### Search over strain along [010] under uniaxial stress for a target minimum direct gap in MgCd2SnO4 (Amm2)

This search looks for the strain along [010] under uniaxial stress at which MgCd2SnO4 (Amm2) has a minimum direct gap of 1.121 eV, within 0.008 eV. Each run uses HSE06@PBE in GPAW. Before these calculations, all structures had been relaxed with r2SCAN+D3(BJ). Runs are available only at -2, -1, 0, +1 and +2 %.

The first setting is 0 %. It gives 1.164 eV. This lies above the target. A single run cannot show the trend, so the next run is at +1 %. The result is 1.208 eV. From a straight line through the last two runs, the target lies at about −1.0 %. At −1 %, the nearest setting, the result is 1.125 eV. This is within the tolerance of the target, so the search stops.